The aim is to find, among 13 crystals of space group R-3 that contain oxygen, one with a band gap of 6.26 eV, within 0.20 eV. We calculate the band gap for one candidate at a time with TPSS in VASP. These calculations start from structures that were relaxed with PBEsol beforehand.

We already have the mean atomic mass for all candidates, as shown here:

```
candidate   mean atomic mass (u)
CaMgC2O6                      18
SnSiO3                        39
Ti3SnO8                       33
BaNi2Sb2O8                    48
NaNbO3                        33
W3SnO8                        67
MgSiO3                        20
BaZrB2O6                      35
MgTiO3                        24
BaNi2As2O8                    41
AlCoO3                        27
Li8PbO6                       24
Li2NbBiO6                     41
```

For crystals of space group R-3 that contain oxygen, earlier results point to a rule: a higher mean atomic mass usually means a smaller band gap. That guides the choice of candidates. A first calculation for BaNi2As2O8 gives a band gap of 2.11 eV. Too low. We move to a lower mean atomic mass and try MgSiO3 (20 u), which gives 6.14 eV. That fits, so the search stops with this crystal.